Target change in volume per atom among point defects in crystals that contain carbon

We search 13 point defects in crystals that contain carbon for a change in volume per atom of 2.617 % within 0.300 %. The change in volume per atom of each candidate is calculated separately with PBEsol in Quantum ESPRESSO 7.5.

For each candidate, the distance to the site's neighbours has been calculated before. These values are summarised in the table that follows.

```
candidate,crystal structure,defect,mean distance to neighbours (Å)
Zr5HfCN5,P3m1,"S-doped, cell of 36 atoms",2.491
TaNbCN,P3m1,"B-doped, cell of 36 atoms",2.250
TiSi5C6,P3m1,16.7% N,1.923
Ta3Nb3CN5,P4mm,20% Se,2.704
TiC,rock salt,"Mo-doped, cell of 32 atoms",2.144
GeC,zinc blende,"Al-doped, cell of 32 atoms",2.001
Hf3TiC2N2,R3m,16.7% Zr,2.283
VWCN,R3m,25% O,2.275
Nb6C5,C2/m,20% O,2.283
Ta2NbC3,I4/mmm,"P-doped, cell of 30 atoms",2.407
Li2Fe2CS,P4mm,"As-doped, cell of 24 atoms",2.314
Si6Ge5C,P3m1,"Al-doped, cell of 36 atoms",2.414
TaSiC2,P3m1,25% B,1.770
```

The choice of candidates is guided by earlier results for point defects in crystals that contain carbon. In these, the change in volume per atom is mostly larger when the distance to the site's neighbours is larger. The search starts with Nb6C5 with 20% O, which gives -0.583 %. Since the value is too low, S-doped Zr5HfCN5 is taken next for its larger distance to the site's neighbours of 2.491 Å. The result is 2.548 %. This crystal is the one that was sought. Its value matches the target of 2.617 % within the tolerance.